**Search over biaxial strain in the (0001) plane for a target density of FeNiPt (P3m1)**

Runs with PBEsol in Quantum ESPRESSO 7.5 were carried out on FeNiPt (P3m1) to find the biaxial strain in the (0001) plane that gives a density of 13.46 g/cm³, within 0.04 g/cm³. Only the settings -2, -1, 0, +1 and +2 % are available for the runs.

A first run was made at -2 %, giving 14.00 g/cm³. It is known that stretching a crystal usually lowers its density. As the current value is too high, 0 % is chosen for the next run, and a value of 13.63 g/cm³ is obtained.

Drawing a straight line through the last two results gives about +0.9 % for the target. At +1 %, the nearest setting available, 13.45 g/cm³ was found. As the target is reached within the tolerance, the search is stopped. Three runs were made in all.

For reference, the runs are tabulated below in the sequence in which they were performed.

| strain (%) | density (g/cm³) |
|---|---|
| -2 | 14.00 |
| 0 | 13.63 |
| 1 | 13.45 |